# GeSn (R3m): setting the volume per atom by means of biaxial strain in the (0001) plane

Calculations with GFN1-xTB in tblite 0.8.0 are carried out at several settings of biaxial strain in the (0001) plane in order to determine where the volume per atom of GeSn (R3m) reaches 28.94 Å³, within 0.02 Å³. Calculations are available only at the following settings: 0, +0.5, +1 and +1.5 %.

At 0 %, the starting point, the calculation returns 28.50 Å³. At this stage the result is too low. It is known that stretching a crystal usually gives it more volume. The search therefore moves to +1 %, where the calculated value is 28.79 Å³. A straight line through the last two runs reaches the target at about +1.52 %. The nearest available setting is +1.5 %, which gives 28.93 Å³. This value agrees with the target of 28.94 Å³ within the tolerance, so no further run is required.